# Strain along [0001] under uniaxial stress and the transverse strain of ZrVCN (R3m)

For ZrVCN (R3m), the question was at which strain along [0001] under uniaxial stress its transverse strain would equal -0.242 %, within 0.030 %. It was answered with TPSS calculations run in VASP. The calculations could be set up only at the following settings: -1, -0.5, +0.5 and +1 %.

The search began at +0.5 %, which gave -0.128 %. The value so far was too high. Since a crystal that is stretched in one direction usually shrinks across it, the next run used +1 %, which gave -0.254 %. Since this lay within the tolerance, the search was complete.